# Finding a target volume per atom among crystals that contain indium

The target is a volume per atom of 12.103 Å³, with a tolerance of 0.600 Å³, among 9 crystals that contain indium. Each candidate is calculated separately with PBEsol in VASP.

The following list gives the mean atomic mass of each candidate, known in advance.

\begin{tabular}{lr}
\hline
candidate & mean atomic mass (u) \\
\hline
GaIn3O6 (R-3) & 51 \\
YAlInN3 (Amm2) & 45 \\
In2CoCu (P-6m2) & 88 \\
Y3Sc2InN6 (P2/m) & 46 \\
In5Pb3 (C222) & 149 \\
Sc5InN6 (Cm) & 35 \\
AlGaInAs3 (P3m1) & 73 \\
RbInS2 (I-42d) & 66 \\
YAl2InN4 (P4/mmm) & 39 \\
\hline
\end{tabular}

In earlier results for crystals that contain indium, the mean atomic mass and the volume per atom mostly rise together. A higher mean atomic mass therefore points to a larger volume per atom, and that guides the choice.

1. For Y3Sc2InN6, the first candidate, the result is 13.008 Å³.
2. The result is above the target, so I moved to a crystal with a lower mean atomic mass, namely YAl2InN4 at 39 u. It gives 11.342 Å³.
3. The straight line through the two most recent results crosses the target at a mean atomic mass of about 42 u. YAlInN3, at 45 u, is the closest candidate left and gives 12.312 Å³.

The search ends with YAlInN3, whose value of 12.312 Å³ is within tolerance. It took three runs.